# Finding the biaxial strain in the (001) plane that gives Na2ScBiSb (P4/nmm) the wanted volume per atom

The task is to find out at which biaxial strain in the (001) plane the volume per atom of Na2ScBiSb (P4/nmm) equals 32.45 Å³, within 0.07 Å³, using calculations with PET-OMat-S in UPET 0.3.1. For this question, the runs are limited to 0, +0.8, +1.6 and +2.4 %. Other settings cannot be computed here.

Our first run is at 0 %. It gives 31.45 Å³.
The current result is too low. We can use what we know, namely that stretching a crystal usually gives it more volume, to pick +1.6 % as the next setting. It gives 32.26 Å³.
Since the last step helped but fell short, the next run goes further, to +2.4 %. It gives 32.62 Å³.
Between +1.6 % and +2.4 % there are no other settings to try, and the target of 32.45 Å³ falls between their results. Neither result is within the tolerance, though. The best we have is +2.4 %, at 32.62 Å³. A straight-line estimate puts the target at about +2.02 %.

The runs described so far are gathered in the table below, from first to last.

| strain (%) | volume per atom (Å³) |
|---|---|
| 0 | 31.45 |
| 1.6 | 32.26 |
| 2.4 | 32.62 |